The objective was a Young's modulus of 59 GPa, within 10 GPa, from one of 10 crystals that contain germanium. Candidates were calculated one after another in the unnamed code with r2SCAN+D3(BJ)-ATM.

From earlier calculations, the mean nearest-neighbour distance was available for every candidate:

| candidate | structure | mean nearest-neighbour distance (Å) |
|---|---|---|
| SiGeSn2O8 | Imm2 | 1.85 |
| BaLiAgGeSe4 | I-4 | 2.55 |
| BaAg2GeSe4 | I222 | 2.55 |
| LaTaSiGeO8 | I-4m2 | 1.78 |
| BaLi2GeSe4 | I-42m | 2.54 |
| GeSeS | P3m1 | 2.47 |
| HfSiGeSnO8 | Imm2 | 1.86 |
| GeO2 | rutile | 1.88 |
| Ge3Sn3N8 | R-3m | 1.97 |
| SiGeO4 | P-42_1m | 1.79 |

Among crystals that contain germanium, earlier data showed mean nearest-neighbour distance and Young's modulus mostly moving in opposite directions: a larger mean nearest-neighbour distance usually meant a lower Young's modulus. Candidates were picked accordingly.

The initial candidate, HfSiGeSnO8, yielded a Young's modulus of 284 GPa. The value was above the target. GeSeS followed, with a larger mean nearest-neighbour distance of 2.47 Å, and yielded 58 GPa. This crystal fulfilled the target, 59 GPa, and the search ended after two runs.